**Dependence of the density of SnS (rock salt) on the pressure**

Calculations with MACE-MPA-0, performed in MACE, are used to find the pressure at which SnS (rock salt) has a density of 4.966 g/cm³, allowing a deviation of 0.020 g/cm³. Calculations are available only at the settings 0, 1.5, 3 and 4.5 GPa.

The initial run is made at 3 GPa and gives 5.215 g/cm³.

It is established that pressure raises the density. Since the value so far is too high, the search moved to 1.5 GPa, where the calculation gave 5.102 g/cm³.

A straight line fitted to the previous two runs crosses the target at about −0.3 GPa. The next calculation uses the closest available setting, 0 GPa, and yields 4.979 g/cm³.

That result is within the tolerance, and the search is complete after three runs.